**Searching crystals of four elements for a chosen mean nearest-neighbour distance**

We look for a mean nearest-neighbour distance of 2.5194 Å, within 0.0300 Å, among 10 crystals of four elements. Each candidate is calculated separately. The method is PBE, the unnamed program. The mean atomic mass is already known for every candidate. The table lists it.

```
candidate     structure  mean atomic mass (u)
Zn4CoCuHg4         Cmm2                 118.6
YTaPb2O6           Amm2                  78.0
CdHg4TeSe4         Imm2                 135.8
SrAg4PbO4            C2                  79.0
Ca4Mn2In2O11     P4/mmm                  35.6
NbAlPb2O6          Pmm2                  63.0
CoIrSiGe           P2_1                  88.0
V2ZnCdO7             C2                  35.6
AlGa4In3Sb8          Pm                 101.5
Cd6TeSeS4          C222                  84.1
```

Earlier results for crystals of four elements show a pattern. Those with a higher mean atomic mass mostly have a larger mean nearest-neighbour distance. We use this to choose the next candidate.

The search begins with YTaPb2O6, which gives 2.0650 Å.

This is too low. So we pick a crystal with a higher mean atomic mass: Zn4CoCuHg4, with 118.6 u. It gives 2.5157 Å.

It is within the tolerance, so the search ends with this crystal.